The search covers 12 crystals that contain tantalum and looks for a density of 8.463 g/cm³ ± 0.400 g/cm³. Each candidate gets its own PBEsol calculation in the unnamed code.

The following list shows the mean atomic mass, known for all candidates.

| candidate | structure | mean atomic mass (u) |
|---|---|---|
| Hf6Ta | I4/mmm | 179 |
| Ta5As4 | I4/m | 134 |
| TaNbTe4Se4 | P2 | 110 |
| NaTa2O5 | Cmmm | 58 |
| Ta2W3Si5Ge5 | Cm | 94 |
| TiTaSi4 | F222 | 57 |
| LiTaCu2S4 | P-42m | 55 |
| Sr3TaAl3Si2O14 | P321 | 35 |
| Ta2CuRu | Cmmm | 132 |
| Ti2TaGe6 | C222 | 79 |
| LiTaCu2Se4 | P-42m | 79 |
| ZrTi2TaSi8 | Amm2 | 49 |

In crystals that contain tantalum, a higher mean atomic mass usually comes with a higher density, according to earlier results. The search relies on this. For Ta2W3Si5Ge5, the first candidate, the calculation gives 10.807 g/cm³. The value is too high. Next comes NaTa2O5, with a lower mean atomic mass of 58 u, and it gives 7.969 g/cm³. The result falls short of the target. We move to a higher mean atomic mass and pick Ti2TaGe6 (79 u), which gives 8.452 g/cm³. This crystal meets the target of 8.463 g/cm³. The search ends after three runs.